At which share of Si replaced by Sn does the volume per atom of SiGe (zinc blende) reach 28.4 Å³, within 0.4 Å³? Calculations with PET-OMAD-S in UPET can answer this. Runs were possible at a fixed set of settings only. These were 0, 25, 50, 75 and 100 %.

A first calculation at 0 % gives 21.2 Å³. The search began at an extreme setting. The result came out too low. Only settings on one side can raise it, so 50 % is next. The new value is 24.6 Å³. This is closer, but not there yet. We push on to 100 % and get 28.5 Å³. That is within the tolerance, and the search ends. To hit 28.4 Å³ exactly, the setting would be roughly 98.7 %, judging by interpolation between the runs.